Looking for a minimum optical phonon frequency of 133.23 cm⁻¹ within 5.00 cm⁻¹ among 15 crystals of space group Imm2, calculating one candidate at a time with LDA in GPAW.

The table below gives the volume per atom of each candidate, taken from earlier calculations.

| candidate | volume per atom (Å³) |
|---|---|
| AlIn2SbAs2 | 27.42 |
| TaNbP2 | 15.23 |
| In3Sb2P | 30.12 |
| ZnHg4Te5 | 31.80 |
| In3AsP2 | 25.41 |
| TaNbSb2 | 20.15 |
| MgZn2Se3 | 22.73 |
| Al3AsP2 | 20.82 |
| AlNiCu | 11.36 |
| AlCuPt | 13.06 |
| AlGa2As2P | 21.56 |
| In3As2P | 26.36 |
| GaIn2Sb3 | 31.21 |
| Nb2AsP | 16.02 |
| TaNbAs2 | 16.76 |

Earlier work on crystals of space group Imm2 suggests a rule of thumb: where the volume per atom is larger, the minimum optical phonon frequency is mostly lower. We follow it here.

First candidate: GaIn2Sb3, with a minimum optical phonon frequency of 41.29 cm⁻¹. Too low, so we chose TaNbSb2, with a smaller volume per atom of 20.15 Å³. It gives 108.20 cm⁻¹. Drawing a straight line through the two latest points suggests a volume per atom near 16.01 Å³. So next is Nb2AsP (16.02 Å³): 162.28 cm⁻¹. Going by a linear estimate, the target sits at a volume per atom of about 18.24 Å³. We ran TaNbAs2 (16.76 Å³), the closest left, and got 135.74 cm⁻¹. So this crystal is the one the search was after. Done after four runs.